This entry seeks, among 10 films with (0001) faces, one with a band gap of 1.7 eV, within 0.2 eV. The band gap is calculated for one candidate at a time with r2SCAN in the unnamed code.

From earlier calculations, the mean nearest-neighbour distance of every candidate is already known:

| candidate | crystal structure | film | mean nearest-neighbour distance (Å) |
|---|---|---|---|
| WSiGe(0001) | P3_212 | 11.1 Å | 2.51 |
| LiNbO3(0001) | R-3 | 14.2 Å | 1.92 |
| TiCoO3(0001) | R-3 | 14.0 Å | 1.90 |
| Ni(0001) | R-3m | 12.0 Å | 2.45 |
| GeO2(0001) | P3_221 | 15.2 Å | 1.74 |
| In2O3(0001) | R-3c | 14.8 Å | 2.09 |
| Ru3Mo(0001) | P6_3/mmc | 8.6 Å | 2.54 |
| MgGeO3(0001) | R-3 | 13.9 Å | 1.89 |
| TiZnO3(0001) | R-3 | 4.6 Å | 1.88 |
| InMo3Te3(0001) | P6_3/m | 11.5 Å | 2.79 |

In earlier results for films with (0001) faces, crystals whose mean nearest-neighbour distance is larger mostly had a smaller band gap. The search follows this rule within the family.

The search opens with WSiGe(0001), whose band gap comes out as 0.0 eV. The value is below the target. A candidate with a smaller mean nearest-neighbour distance, In2O3(0001) at 2.09 Å, gives 1.8 eV. Here the crystal that was looked for is found, and no further candidates are needed.